## Screening of crystals that contain antimony for a target mean nearest-neighbour distance

The question addressed is which of 10 crystals that contain antimony has a mean nearest-neighbour distance of 2.7219 Å, within 0.0200 Å. The mean nearest-neighbour distance is calculated one candidate at a time with PET-OMat-S in UPET 0.3.1.

The following table gives the mean atomic mass, already known, for each candidate.

| candidate | structure | mean atomic mass (u) |
|---|---|---|
| MgCuSb | half-Heusler | 70 |
| AlIn2SbP2 | Imm2 | 73 |
| Ga7Sb2As2P3 | R3m | 70 |
| AlGaInSb3 | P6_3mc | 96 |
| Hf2Sb | P4/nmm | 160 |
| Li4GaBSb2 | R-3m | 44 |
| AlIn2SbAs2 | P3m1 | 88 |
| AlGa6Sb7 | R3m | 93 |
| SnSb | I4mm | 120 |
| Mn6AlBSb | P-6 | 54 |

The selection is guided by a trend seen in earlier results for crystals that contain antimony: where the mean atomic mass is higher, the mean nearest-neighbour distance is mostly larger as well. A first calculation was made for Ga7Sb2As2P3, giving 2.4629 Å. The value is too low. The search moves to a higher mean atomic mass. For SnSb, with 120 u, the result is 2.9160 Å. According to a straight line through the last two results, a mean atomic mass of about 99 u is needed. The nearest remaining candidate, AlGaInSb3 (96 u), gave 2.7278 Å. The target is reached with AlGaInSb3, whose result is 2.7278 Å, after three runs.